Which of the 11 crystals of four elements reaches an effective electron mass of 0.49 mₑ, within 0.02 mₑ, follows from calculations with PBEsol in VASP 6.6.1, run for one candidate at a time.

For each candidate, the band gap is already known from earlier calculations:

| candidate | structure | band gap (eV) |
|---|---|---|
| CdSnPbCl6 | P312 | 1.7 |
| PbSbS2Br | C2/m | 1.1 |
| Zn4CdSe3S2 | I-4m2 | 1.2 |
| Na6WSiO8 | P2 | 3.0 |
| Cd2SiSnP4 | I-4 | 1.2 |
| SrHfGa2O6 | R32 | 3.3 |
| ScAl2GaO6 | Imm2 | 2.6 |
| Zn3CdSeS3 | Pm | 1.5 |
| Ga2HgPb2O6 | R-3m | 1.3 |
| Zr2GaAuO6 | Pmm2 | 0.6 |
| Al4Ga2Sb3As3 | Pm | 0.4 |

The search relies on a trend from earlier results for crystals of four elements: where the band gap is larger, the effective electron mass is mostly larger as well. The first candidate is Zn3CdSeS3. Its effective electron mass is 0.14 mₑ. Too low. A candidate with a larger band gap follows, namely CdSnPbCl6 at 1.7 eV, and yields 0.37 mₑ. The value is too low, so ScAl2GaO6, with a larger band gap of 2.6 eV, comes next and gives 0.50 mₑ. The crystal therefore fits the target, which ends the search.